We want the biaxial strain in the (11-20) plane at which AlCuO2 (P6_3/mmc) has a band gap of 2.401 eV, to within 0.020 eV. To find it we run r2SCAN in the unnamed code at several settings. Calculations can be done at -3.6, -2.4, -1.2 and 0 %, and at no other setting.

Starting point: -3.6 %, which gives 2.567 eV. The first run sat at one end of the available range and came out too high, so only settings on one side remain. The next run uses -1.2 % and gives 2.397 eV. This is close enough to the target of 2.401 eV, and the search stops after two runs.